The target is a mean nearest-neighbour distance of 2.093 Å (within 0.002 Å) for B2SbAs (R3m). Calculations with PBEsol in VASP 6.6.1 locate the required pressure. We considered exclusively the values 0, 2, 4 and 8 GPa.

A first calculation at 0 GPa returns 2.116 Å.

Physical reasoning sets the next step: pressure usually brings the atoms closer together. As the value is too high, the search continues at 4 GPa and obtains 2.094 Å. This value is within the tolerance, and the search stops here after two runs.